Using tblite and GFN1-xTB, a series of runs was performed on Si5Ge3PbC3 (P3m1) to locate the strain along [1-100] under uniaxial stress at which its volume per atom equals 17.764 Å³ within 0.009 Å³. Results can be obtained at 0, +0.75, +1.5 and +2.25 %, but not at intermediate or further settings.

The search begins at 0 %, where the result is 17.705 Å³. The result up to this point is too low. Given that stretching a crystal usually gives it more volume, the setting +1.5 % is taken next, and it gives 17.824 Å³.

The last two runs, joined by a straight line, point to approximately +0.74 %. At +0.75 %, the closest available setting, the value is 17.766 Å³. This result is close enough to the target, within the stated tolerance, and the search ends at this point.